For KNbSe2 (P6_3/mmc), the question is at which biaxial strain in the (0001) plane the minimum direct gap reaches 1.49 eV, within 0.02 eV. Calculations with r2SCAN in GPAW 26.7.0 answer it one run at a time. The crystal structures used here had been relaxed beforehand with a different method, PBE. Only the following settings can be computed: -3, -2, -1 and 0 %.

At 0 %, the starting point, the result is 1.17 eV. The first run already used a setting at one end of the available range, and its result came out too low. That leaves only settings on one side to try, so the next run uses −2 %. It gives 1.37 eV. The last two points, joined by a straight line, suggest about −3.2 %. So the next run is at −3 %, the nearest setting, with a result of 1.48 eV. The target of 1.49 eV has now been reached closely enough, and the search finishes after three runs.